At which thickness of a film with (11-20) faces does the minimum direct gap of HgCdTe2 (P3m1) reach 1.20 eV? A deviation of 0.05 eV is allowed. The runs use r2SCAN in VASP. The settings at which a calculation may be performed are restricted to 4.6, 6.9, 9.2 and 11.5 Å.

The first result is 1.72 eV. It comes from the run at 6.9 Å.

Too high so far. One point cannot show the trend. The next run is at 11.5 Å, and it gives 1.23 eV. The value is close enough to the target. No further runs are needed.